Locating the pressure at which Cd (hcp) attains a target lattice parameter a

For Cd (hcp), we seek the pressure that yields a lattice parameter a of 2.924 Å to within 0.004 Å, by means of PBEsol calculations in Quantum ESPRESSO. Runs are available exclusively at 0, 2, 4 and 8 GPa, and no intermediate settings were examined.

An initial run at 8 GPa yields 2.896 Å. The present value is too low. Because pressure usually shortens the lattice parameters, the appropriate next setting is 2 GPa, and this yields 2.942 Å. From a linear estimate through the last two points, the target should lie at roughly 4.3 GPa. At 4 GPa, the closest available setting, we obtain 2.923 Å. The result agrees with 2.924 Å to within the tolerance, so the search ends here, after three runs in total.